**The strain normal to the plane of AlGa2InSe4 (P3m1) as a function of biaxial strain in the (0001) plane: locating a target value**

We want to find the biaxial strain in the (0001) plane at which AlGa2InSe4 (P3m1) has a strain normal to the plane of 1.07 %, to within 0.10 %. The calculations are done with PBE+D3(BJ) in VASP. For this question, only the settings -2, -1, +1 and +2 % are open to us in the runs.

The starting point is -1 %, with a result of 0.57 %. Known from physics: a crystal that is stretched in a plane usually gets thinner across it. With the current value too low, the search moves to -2 % and obtains 1.13 %.

The target is reached within the tolerance after two runs, and the search is complete. Between the runs, an interpolation puts the exact target of 1.07 % near -1.89 %.